Which of 8 crystals of space group P-6m2 has a density of 3.7 g/cm³, within 0.3 g/cm³? The density is calculated with PET-MAD-S 1.6 in UPET 0.3.1, one candidate at a time.

Below, the candidates are listed with their known mean atomic masses.

| candidate | mean atomic mass (u) |
|---|---|
| V2SiP2S2 | 36.58 |
| NaIn2TlC2 | 80.17 |
| LiY6In | 81.90 |
| Ga3InC3 | 51.43 |
| Sc2Zn2P2C | 42.09 |
| HfTiN2 | 63.59 |
| W4MoN5 | 90.13 |
| Hf2Mo2CN3 | 75.36 |

Among crystals of space group P-6m2, a higher mean atomic mass has mostly gone with a higher density in earlier results. The search uses this to pick candidates. The search begins with W4MoN5, whose density is 14.8 g/cm³. The result is too high. We move to a crystal with a lower mean atomic mass, V2SiP2S2 (36.58 u), which gives 3.7 g/cm³. That matches the target 3.7 g/cm³ within the tolerance, and the search ends after two runs.